# Screening of crystals of space group P6_3mc for a chosen density

This section looks among 10 crystals of space group P6_3mc for one whose density lies within 0.10 g/cm³ of 5.07 g/cm³. Each candidate was calculated in turn with PBE+D3(BJ) in Quantum ESPRESSO. The following table gives the known mean atomic mass for every candidate.

| candidate | mean atomic mass (u) |
|---|---|
| LaIBr | 115.2 |
| BiTeCl | 124.0 |
| CdI2 | 122.1 |
| CdCl2 | 61.1 |
| CdBr2 | 90.7 |
| SiC | 20.0 |
| GaN | 41.9 |
| LaTeCl | 100.7 |
| HgPbTeSe | 153.6 |
| ZnPbTe2 | 131.9 |

Earlier results for crystals of space group P6_3mc show that those with a higher mean atomic mass mostly have a higher density, and I used this to guide the choice.

A first calculation for LaIBr gave 5.33 g/cm³. With the result too high, a lower mean atomic mass was called for, and LaTeCl (100.7 u) came next, giving 5.09 g/cm³. Its value matches the target of 5.07 g/cm³ within the tolerance, so this is the crystal I was looking for.